### The Debye temperature of crystals that contain arsenic: a search for a set value

Which of 12 crystals that contain arsenic has a Debye temperature of 402.8 K, within 7.0 K? We calculate the Debye temperature for one candidate at a time, with PET-OMat-S in UPET. For each candidate, earlier calculations provide the volume per atom. The following table collects them.

| candidate | structure | volume per atom (Å³) |
|---|---|---|
| Na4NiPdAs4 | C2/m | 22.247 |
| Mg2AsP7 | P1 | 20.354 |
| Ca4As2O | I4/mmm | 23.058 |
| AlInAs2 | Pmn2_1 | 26.334 |
| Al2InBAs4 | P3m1 | 22.547 |
| Al3Bi2As | P3m1 | 30.012 |
| Ba3Cu2As4 | C2/m | 27.975 |
| HfCrAs4 | Cm | 17.842 |
| Al6Sb3As2P | P3m1 | 26.289 |
| Al2InAsP2 | Imm2 | 23.370 |
| AlGa3In4As8 | I-4m2 | 26.603 |
| Li2TaAsO6 | R3 | 9.847 |

Earlier results hold a useful hint for crystals that contain arsenic. Those with a larger volume per atom tend to have a lower Debye temperature. So the volume per atom guides the search. The first candidate is Al6Sb3As2P. Its Debye temperature comes out as 327.6 K. The value is below the target. Next comes Ca4As2O, whose volume per atom is smaller at 23.058 Å³. The result is 404.8 K. This crystal meets the target of 402.8 K. The search ends after two runs.